Among 8 films with (100) faces, we look for an ionisation energy of 5.9 eV, within 0.1 eV. Calculations with HSE06@PBE in GPAW handle one candidate at a time. The crystal structures were relaxed beforehand with PBEsol. The following table shows the band gap of each candidate. These values come from earlier calculations.

```
candidate,crystal structure,film,band gap (eV)
ZnTl2GeSe4(100),I-42m,11.9 Å,1.10
Zn3Te2Se(100),Imm2,4.2 Å,3.31
Zr3Hf2O10(100),–,"9 Å, Hf at the surface",5.03
BaLiGaP2(100),I-4m2,7.9 Å,0.68
Zn2HgSeS2(100),Imm2,5.9 Å,2.65
ZnCd2SeS2(100),I-4m2,8.1 Å,2.44
ZrO2(100),–,"10 Å, O at the surface",5.46
AlGaInSb3(100),Imm2,11.1 Å,1.02
```

Past calculations on films with (100) faces point to a trend. A larger band gap mostly comes with a higher ionisation energy. This guides the choice of candidates.

We start with ZrO2(100). The calculation gives 8.5 eV.

That is too high, so the next candidate should have a smaller band gap. The choice is ZnCd2SeS2(100), whose band gap is 2.44 eV. It gives 6.3 eV.

The result is too high. The next pick is ZnTl2GeSe4(100), with a smaller band gap of 1.10 eV. It returns 5.9 eV.

That makes this crystal the answer. It took three runs to find it.